The task is to pick out, from 16 crystals of space group C2/m, one that has a minimum direct gap of 3.750 eV within 0.200 eV. We calculate the minimum direct gap for a single candidate at a time with WC, run in GPAW 26.7.0. It is important to know that the atomic positions and cell shapes came from an earlier relaxation with PBE.

To guide the search, we use the mean atomic mass, which is already known for every candidate and is listed in the following table.

```
candidate     mean atomic mass (u)
YAlSi2O7                      25.8
In2O3                         55.5
Sc2GaInCd2O8                  44.8
Si3GeO8                       23.7
Mg3Zn2Be3S8                   30.4
Pb5Te4Se                     162.5
Y2Si2O7                       31.5
MgHfO3                        50.2
Zn2P2O7                       27.7
SiGe4                         63.7
ScAlO3                        24.0
LuGaO3                        58.5
Si3SnO8                       27.6
MgH4Cl2O2                     14.6
Zn2As2O7                      35.7
BiS2                          91.0
```

We can let earlier results guide the search. Among crystals of space group C2/m, those with a higher mean atomic mass have mostly shown a smaller minimum direct gap.

Our first choice is YAlSi2O7. Its minimum direct gap turns out to be 4.758 eV. Since the result is too high, the next candidate should have a higher mean atomic mass. MgHfO3, at 50.2 u, gives 3.810 eV. So this is the crystal we were looking for, with a result close enough to 3.750 eV. The search took two runs.